# The electron affinity of films that contain tin and the choice of a suitable crystal

Using PBEsol in the unnamed plane-wave code, the electron affinity is calculated for one candidate after another, in order to find which of 13 films that contain tin reaches 5.17 eV within 0.06 eV.

The table below lists the band gap of each candidate, as obtained in earlier calculations.

| candidate | crystal structure | film | band gap (eV) |
|---|---|---|---|
| Ge3SnTe2Se2(010) | Cm | 6.2 Å | 0.5 |
| BeSnP2(110) | I-42d | 5.7 Å | 0.2 |
| TiPtSn2Te8(110) | – | 11 Å, Ti at the surface | 0.4 |
| SnSeS(110) | Imma | 10.6 Å | 0.5 |
| GeSnSeS(11-20) | R3m | 6.0 Å | 0.4 |
| GeSn3C2(11-20) | P3m1 | 3.8 Å | 0.6 |
| WSnO4(110) | I4_1md | 4.8 Å | 3.5 |
| Ag2SnTe2Se(010) | Cmc2_1 | 20.1 Å | 0.2 |
| GeSnTeSe(11-20) | R3m | 4.2 Å | 0.8 |
| SrSnS3(010) | Pnma | 3.9 Å | 2.6 |
| Ge4Sn2Te3Se3(010) | Cm | 6.3 Å | 0.5 |
| BeAg2SnS4(100) | I-4 | 11.3 Å | 1.2 |
| SnPb4Se5(010) | R-3m | 8.6 Å | 0.8 |

Among films that contain tin, the electron affinity has in earlier results mostly fallen as the band gap rises, and the search is guided accordingly.

The first candidate is SnPb4Se5(010), whose electron affinity comes out as 3.75 eV. As the value falls short of the target, the next candidate should have a smaller band gap. This is BeSnP2(110), at 0.2 eV, which gives 5.16 eV. This lies within the tolerance, and the crystal is accordingly the one sought.